This search looks for the thickness of a film with (010) faces at which Mg2SeS (Pmmn) has an ionisation energy of 5.192 eV, within 0.020 eV. Each run uses optB86b-vdW in VASP. The crystal structures were relaxed with PBEsol before these calculations. Runs are available only at 5.3, 10.6, 16 and 21.3 Å.

The first run, at 21.3 Å, gives 5.106 eV. The starting setting was the most extreme one available. Its value fell short of the target. Settings on the far side do not exist, so the search moved the other way. With 16 Å, the value is 5.131 eV. The step went the right way. It did not reach the target, so 10.6 Å is next. It gives 5.202 eV. This value lies close enough to the target of 5.192 eV. The search is complete.